The task is to find the share of Si replaced by Ge at which Si (P6_3/mmc) has a volume per atom of 21.1 Å³, within 0.2 Å³. The calculations use PBE in the unnamed plane-wave code. Results can be obtained at 0, 25, 50, 75 and 100 % only.

The first run, at 0 %, gives 20.4 Å³. At the extreme setting of the first run, the value is too low. This leaves settings on one side only. The search moves to 50 %. It gives 21.9 Å³.

Joined by a straight line, the last two runs reach the target at about 23 %. So the next run is at 25 %, the nearest setting available. It gives 21.2 Å³. This meets the target of 21.1 Å³. The search took three runs.